**Which of the crystals of space group P4/mbm has the volume per atom we need**

To find which of 12 crystals of space group P4/mbm has a volume per atom within 0.70 Å³ of 27.67 Å³, I calculated the candidates in turn with PBE, using VASP 6.6.1.

I already had the mean atomic mass for all of them:

| candidate | mean atomic mass (u) |
|---|---|
| La2O | 97.9 |
| Al2B2As | 30.1 |
| B2Bi | 76.9 |
| TaI3 | 140.4 |
| P | 31.0 |
| Al2Pt | 83.0 |
| Zr3P2 | 67.1 |
| Be3H2 | 5.8 |
| Li3H2 | 4.6 |
| B3F2 | 14.1 |
| HfBr2F2 | 75.3 |
| BiSb2O2 | 96.9 |

I chose with one rule in mind: for crystals of space group P4/mbm, earlier results show the mean atomic mass and the volume per atom mostly rise together, so a higher mean atomic mass points to a larger volume per atom. I started with Al2B2As, whose volume per atom came out at 15.00 Å³. As the last result was too low, the search moved to a higher mean atomic mass and took Al2Pt (83.0 u), giving 16.76 Å³. That was too low. I tried TaI3 next, with a mean atomic mass of 140.4 u, which is higher, and found 40.68 Å³. A linear estimate from the two latest results gives a mean atomic mass near 109.2 u. I picked La2O, whose mean atomic mass of 97.9 u is closest, and found 27.62 Å³. So this is the crystal I was looking for, and I stopped after four runs.